One at a time, candidates from 10 crystals of three elements are calculated with LDA in SIESTA 5.4.2, until one shows a maximum zone-centre phonon frequency without LO shift of 308.82 cm⁻¹ within 20.00 cm⁻¹.

Earlier calculations give the volume per atom of each candidate, as listed below.

| candidate | structure | volume per atom (Å³) |
|---|---|---|
| LiNbO2 | P6_3/mmc | 9.21 |
| ZnIn2O4 | spinel | 12.46 |
| Sn4Se5S3 | P3m1 | 22.76 |
| NaCaP | P-62m | 21.34 |
| CdGeSe | P3m1 | 21.79 |
| KAg2Cl3 | Immm | 21.76 |
| HfWC2 | R-3m | 10.89 |
| Al2CuAg | P2/m | 14.36 |
| ReTeS | R3m | 19.69 |
| PtSnS4 | P2/m | 19.10 |

In earlier results for crystals of three elements, volume per atom and maximum zone-centre phonon frequency without LO shift have mostly moved in opposite directions, a larger volume per atom going with a lower maximum zone-centre phonon frequency without LO shift. This helps decide which candidate to try.

The first candidate is PtSnS4, with a maximum zone-centre phonon frequency without LO shift of 343.10 cm⁻¹.

To bring the value down, a crystal with a larger volume per atom is chosen: ReTeS, at 19.69 Å³. It gives 384.72 cm⁻¹.

Contrary to the rule of thumb, ReTeS took the value further from the target. The volume per atom is evidently not the only factor, and the search goes on. Since the value is too high, the search turns to a larger volume per atom, choosing KAg2Cl3 (21.76 Å³). It gives 264.02 cm⁻¹.

A linear estimate places the target at a volume per atom of about 20.99 Å³. The nearest candidate still available is NaCaP, with 21.34 Å³, and its result is 306.84 cm⁻¹.

Since the value is within the tolerance, this crystal is the answer, and no further crystals need to be checked.